The task is to find one of 13 crystals that contain osmium whose density of states near the Fermi level is 0.35 states/eV per atom, within 0.02 states/eV per atom. The density of states near the Fermi level is obtained from calculations with r2SCAN in the unnamed plane-wave code, made for a single candidate at a time.

The table below gives the volume per atom of every candidate, taken from earlier calculations.

| candidate | structure | volume per atom (Å³) |
|---|---|---|
| ThOs2B2 | Fddd | 15.160 |
| BaSrOsO4 | I4mm | 14.484 |
| OsRe3 | Pm-3n | 14.743 |
| Al3Os2 | I4/mmm | 13.663 |
| K2OsBr6 | Fm-3m | 30.812 |
| OsSi | CsCl type | 12.650 |
| SrCdOsO4 | I4mm | 13.222 |
| RuOsB4 | Pmm2 | 9.055 |
| KCa2OsO6 | Fm-3m | 14.765 |
| SrZnOsO4 | I4mm | 12.898 |
| Rb2OsBr6 | Fm-3m | 32.117 |
| HoOs2Sn2 | I4/mmm | 21.535 |
| YOs2Si2 | I4/mmm | 16.682 |

Earlier results for crystals that contain osmium show that those with a larger volume per atom mostly have a higher density of states near the Fermi level as well, and this guides the choice among the candidates.

Taking K2OsBr6 as the first candidate, we obtain a density of states near the Fermi level of 0.57 states/eV per atom. Being too high, this points towards a smaller volume per atom. The candidate HoOs2Sn2, with a volume per atom of 21.535 Å³, gives 1.16 states/eV per atom. With HoOs2Sn2 the result moves away from the target rather than towards it. The volume per atom is thus not all that matters, though it still guides the further search. Since the result exceeds the target, we turn to a smaller volume per atom and take RuOsB4, with 9.055 Å³, which gives 0.19 states/eV per atom. Joining the last two results by a straight line suggests a volume per atom of about 11.114 Å³ for the target. Among the crystals not yet calculated, OsSi, with 12.650 Å³, lies nearest, and its result is 0.12 states/eV per atom. The result for OsSi departs from the target, against the rule of thumb, which makes clear that the volume per atom is not all that counts. The search proceeds nonetheless. Since the result falls short of the target, we turn to a larger volume per atom and take YOs2Si2, with 16.682 Å³, which gives 0.54 states/eV per atom. The last two results, read as a straight line, place the target at a volume per atom of about 14.858 Å³. This points to KCa2OsO6, the nearest of the remaining candidates at 14.765 Å³, which gives 0.35 states/eV per atom. This is the crystal that was sought, and the search ends here.